Calculations with PBE+D3 in SIESTA were used to find at which pressure the band gap of MgZnO2 (P3m1) came to 1.72 eV, within 0.01 eV. The calculations could be set up only at the following settings: 0, 2.5, 5, 7.5 and 10 GPa.

The starting point was 0 GPa, where the value came out as 1.68 eV. The value from the first run, made at the edge of the available settings, was too low. This left settings on one side only. 2.5 GPa came next and gave 1.72 eV. That value was close enough to 1.72 eV, and the search stopped there, having taken two runs.